Search among crystals of three elements for a wanted band gap

Of 15 crystals of three elements, which reaches a band gap of 4.5 eV (tolerance 0.1 eV)? Each candidate is calculated in turn with mBJ in VASP. The crystal structures were relaxed beforehand with rev-vdW-DF2. The mean atomic mass is already known for each candidate:

| candidate | structure | mean atomic mass (u) |
|---|---|---|
| Zn3SeC | R32 | 57.4 |
| NiSnI6 | R3 | 117.4 |
| CdSnO2 | Cm | 65.8 |
| Pb8Se5S3 | Pm | 134.3 |
| GeSn3O4 | C2/m | 61.6 |
| Pb3SO6 | P2_1/m | 75.0 |
| InBN2 | Pmm2 | 38.4 |
| AlB4N5 | Cm | 14.0 |
| GeSnS2 | P4mm | 63.9 |
| AlB2N3 | Cm | 15.1 |
| AlBN2 | Pmm2 | 16.5 |
| ZnGeO2 | Cmc2_1 | 42.5 |
| CdPbO2 | C2/m | 87.9 |
| Sn4SeS3 | Imm2 | 81.2 |
| Ge2TeS | R3m | 76.2 |

Guide for the search: in crystals of three elements, earlier results pair a higher mean atomic mass mostly with a smaller band gap.

1. First run on NiSnI6: 1.0 eV.
2. Being below the target, this result points to a crystal with a lower mean atomic mass. AlBN2, whose mean atomic mass is 16.5 u, gives 4.5 eV.

That matches the target within tolerance. The search ends with this crystal.